# Data on PtTe (R-3m): biaxial strain in the (0001) plane and the resulting Fermi velocity

The Fermi velocity of PtTe (R-3m) is to be brought to 7.981 ×10⁵ m/s, within 0.010 ×10⁵ m/s, by adjusting the biaxial strain in the (0001) plane. Each setting is calculated with PBE+D3(BJ) using GPAW 26.7.0. Calculations are available only at the following settings: -2, -1, 0, +1 and +2 %.

The first setting tried is 0 %, and the value there is 8.042 ×10⁵ m/s. That exceeds the target, but one point alone does not indicate which way to go. A second run at +2 % gives 7.891 ×10⁵ m/s. The last two runs, joined by a straight line, point to about +0.8 %. The nearest setting that can be used is +1 %, giving 7.982 ×10⁵ m/s. With 7.982 ×10⁵ m/s at +1 %, the target is reached.